### Pressure needed for a target volume per atom in NbWMo (P3m1)

Target: a volume per atom of 16.14 Å³ for NbWMo (P3m1), within 0.02 Å³. Setting varied: pressure. Method: PW91 in GPAW 26.7.0. The data set covers 0, 2, 4 and 6 GPa and no other settings.

The search begins at 0 GPa, with a result of 16.53 Å³. The value so far is too high. Since pressure lowers the volume per atom, the next run uses 4 GPa. It gives 16.27 Å³.

The last two runs give a linear estimate of about 6.0 GPa. The next run is at 6 GPa, the nearest available setting. It gives 16.15 Å³. The result is within the tolerance, so no further run is needed.